Goal: find the biaxial strain in the (010) plane at which the mean nearest-neighbour distance of Si5GeN8 (Pm) equals 1.7314 Å to within 0.0010 Å. Method: SevenNet-0+D3(BJ) calculations in SevenNet. The available settings are -2.4, -1.6, -0.8 and 0 %. Values between them cannot be run.

The first run, at 0 %, gives 1.7396 Å.

The next run uses -0.8 % and gives 1.7316 Å. This choice follows from two facts: the value so far is too high, and stretching a crystal usually moves its atoms apart. No further runs are needed, because this value is within the tolerance. In total, the search took two runs.